Searching crystals that contain germanium for a target Young's modulus

Among 12 crystals that contain germanium, we look for a Young's modulus of 109 GPa within 7 GPa, computing each candidate with MACE-MPA-0 in MACE 0.3.16. The following table gives the volume per atom of the candidates, as obtained in earlier calculations.

<table>
<tr><th>candidate</th><th>volume per atom (Å³)</th></tr>
<tr><td>ZrNi3Si3Ge (Pm)</td><td>14.270</td></tr>
<tr><td>Au4SiGeSb4 (Amm2)</td><td>24.315</td></tr>
<tr><td>PdPtGe2 (Pmc2_1)</td><td>16.640</td></tr>
<tr><td>HfSi4Ge3O16 (P1)</td><td>17.340</td></tr>
<tr><td>BaGeO3 (P6_3mc)</td><td>14.946</td></tr>
<tr><td>NiPt2Ge2 (Amm2)</td><td>15.435</td></tr>
<tr><td>TiGe2SnO6 (R3m)</td><td>13.442</td></tr>
<tr><td>Pt2Ir2Si3Ge (Pm)</td><td>15.201</td></tr>
<tr><td>CoNiSiGe (Pmn2_1)</td><td>12.560</td></tr>
<tr><td>NiPd3Ge4 (Pm)</td><td>15.802</td></tr>
<tr><td>ZrFe6SiGe5 (P-6m2)</td><td>13.579</td></tr>
<tr><td>Na4GeO3 (Cc)</td><td>15.963</td></tr>
</table>

Among crystals that contain germanium, a larger volume per atom has mostly gone together with a lower Young's modulus in earlier results, and the search makes use of this. The first candidate is CoNiSiGe, and its Young's modulus comes out as 197 GPa. To lower the result, we pick PdPtGe2, whose volume per atom is larger at 16.640 Å³. The calculation gives 114 GPa. This crystal is the one the search looks for, and the search ends after two runs.